Finding a match for a given electron affinity in films that contain tellurium

Which of these 10 films that contain tellurium has an electron affinity of 3.6 eV, within 0.1 eV? We calculate the electron affinity one candidate at a time, using PBEsol in the unnamed plane-wave code. Earlier calculations give the band gap of each candidate:

| candidate | crystal structure | film | band gap (eV) |
|---|---|---|---|
| Ge4Sn2Te3Se3(010) | Cm | 18.8 Å | 0.31 |
| MgHgTe2(110) | I-42d | 11.4 Å | 1.36 |
| Cs2TeCl6(111) | Fm-3m | 6.0 Å | 2.73 |
| Zn5Te3S2(11-20) | R3m | 4.1 Å | 2.61 |
| ScGe2SbTe5(010) | Cm | 5.9 Å | 0.98 |
| Mg2CdHgTe4(11-20) | P3m1 | 6.9 Å | 1.86 |
| Al2CuAgTe4(100) | I-42m | 12.1 Å | 0.40 |
| ZnHgTeSe(11-20) | R3m | 6.5 Å | 0.99 |
| PtSnTe4(110) | Imma | 5.7 Å | 0.49 |
| Mg2TeS(11-20) | P3m1 | 8.6 Å | 2.51 |

Earlier results for films that contain tellurium show that a larger band gap mostly goes with a smaller electron affinity. This guides the choice. Start: Al2CuAgTe4(100), with an electron affinity of 4.6 eV. Above target. Next candidate: Mg2CdHgTe4(11-20), whose band gap is larger at 1.86 eV. Result: 3.6 eV. This crystal fits the target 3.6 eV. The search ends here, after two runs.